Runs with PBEsol in the unnamed code are to find the biaxial strain in the plane normal to [111] at which the shortest interatomic distance of NaI (rock salt) is 3.183 Å, within 0.001 Å. The settings are limited to -2.5, -1.67, -1.25 and 0 %.

The first setting, 0 %, gives 3.201 Å.

Stretching a crystal usually moves its atoms apart. With the value too high, this points to −1.25 %, which gives 3.188 Å.

The last two points, joined by a straight line, give about −1.73 %. Closest available is −1.67 %, giving 3.183 Å.

This is within tolerance, and the search ends after three runs.